We seek the pressure for which the mean nearest-neighbour distance of Nb (bcc) equals 2.80 Å within 0.01 Å. The calculations are done with PBEsol using the unnamed code. The set of possible settings was limited to 0, 5, 10, 15 and 20 GPa.

A first calculation at 0 GPa returns 2.83 Å.

The result so far is too high. It is known that pressure usually brings the atoms closer together. The next run therefore uses 10 GPa. It gives 2.78 Å.

Fitting a straight line to the last two runs points to about 6.0 GPa. We take 5 GPa as the nearest option. The result is 2.81 Å.

The result is within the tolerance. No further runs are needed.

All runs are collected in the following table. They appear in the order in which they were carried out.

```
pressure (GPa)  mean nearest-neighbour distance (Å)
0                                              2.83
10                                             2.78
5                                              2.81
```